The target is an effective electron mass of 0.56 mₑ, with a tolerance of 0.04 mₑ, among 16 crystals that contain arsenic. Each candidate is calculated separately with r2SCAN+rVV10 in the unnamed code. Earlier calculations give the band gap for every candidate, listed below.

```
candidate	structure	band gap (eV)
RbPb2AsBr2	P-6m2	0.43
ZnInAsTe	R3m	0.66
As2Te2Se	R-3m	0.60
LuPbAsI2	P-6m2	1.13
In6SbAs2P3	P31m	0.31
Li2BiAsO6	R3	2.22
Ga4As3P	Amm2	1.29
SnPbAs2	R3m	0.49
Mg2SiGeAs4	I-4	1.43
Al2AsP	P3m1	1.63
ScPbAsI2	P-6m2	1.19
Al2In4As5P	P3m1	0.86
As4Te4SeS	P2/m	0.68
In3As2P	Imm2	0.41
AlGaSbAs	R3m	0.79
Ba2TaAsO6	Fm-3m	2.55
```

In earlier results for crystals that contain arsenic, the band gap and the effective electron mass mostly rise together. A larger band gap therefore points to a larger effective electron mass, and that guides the choice.

Starting with AlGaSbAs, the calculated effective electron mass is 0.23 mₑ.

Since the value falls short, a candidate with a larger band gap comes next. That is Mg2SiGeAs4 (1.43 eV), which gives 0.53 mₑ.

That is within the tolerance, so this crystal is the one being looked for.